The aim was a lattice parameter a of 4.058 Å for GaAlAs2 (R3m), within 0.001 Å, by varying the pressure. Calculations used PBE in GPAW. Only 0, 0.5, 1 and 1.5 GPa are available as settings for the runs.

At 1 GPa, the result is 4.048 Å. It is known that pressure usually shortens the lattice parameters. The result so far was too low, so the next setting was 0.5 GPa. This gave 4.058 Å. This is within the tolerance, and the search ends.